**Setting the biaxial strain in the (001) plane to reach a chosen mean nearest-neighbour distance in Sr2Bi2BrClO4 (Amm2)**

The aim is to find the biaxial strain in the (001) plane that gives Sr2Bi2BrClO4 (Amm2) a mean nearest-neighbour distance of 2.5034 Å, to within 0.0010 Å. We run calculations with PBE in VASP to find it. The runs are limited to -2.25, -1.5, -0.75 and 0 %.

We start at 0 %. The result is 2.5102 Å. The result was too high, so the setting had to change. From physics, stretching a crystal usually moves its atoms apart. This points to −1.5 %, which gave 2.4958 Å. The last two runs give a linear estimate of about −0.71 %. The nearest available setting is −0.75 %. It gives 2.5029 Å. That is close enough to the target of 2.5034 Å. The search stops here.